**Density among crystals that contain calcium**

The search looked for a density of 4.78 g/cm³, within 0.20 g/cm³, among 13 crystals that contain calcium. Each candidate was calculated in turn in UPET 0.3.1 at the PET-MAD-S 1.6 level. Below, the already known mean atomic mass is listed for every candidate.

```
candidate   structure  mean atomic mass (u)
CaZnGeSb2       P-6m2                 84.32
CaF2           Pmc2_1                 26.02
Ca2Sn        P6_3/mmc                 66.29
Ca2CdSe2F2      P-4m2                 55.50
CaCl2        fluorite                 36.99
CaCl2          rutile                 36.99
CaZn3Cu2       P6/mmm                 60.55
CaNi2P2        I4/mmm                 43.88
Ca2SF2          P-3m1                 30.04
Ba2CaWO6        Fm-3m                 59.46
CaMgS2           R-3m                 32.13
BaCaTiNbO6       P4mm                 41.42
Sr2CaCl6       I4/mmm                 47.56
```

In earlier results for crystals that contain calcium, those with a higher mean atomic mass tended to have a higher density. Candidates were chosen with this in mind.

First, Ca2SF2 was taken, giving a density of 2.88 g/cm³.

The value lay below the target, so Sr2CaCl6, with a higher mean atomic mass (47.56 u), followed. It gave 2.72 g/cm³.

Sr2CaCl6 went against the expected trend, moving away from the target, which showed that more than the mean atomic mass mattered. Since the value fell short of the target, the next candidate was Ca2Sn, with a higher mean atomic mass of 66.29 u. Its result was 3.68 g/cm³.

Since the value fell short of the target, the next candidate was CaZnGeSb2, with a higher mean atomic mass of 84.32 u. Its result was 4.86 g/cm³.

With this result the crystal sought was found, and no further candidates were calculated.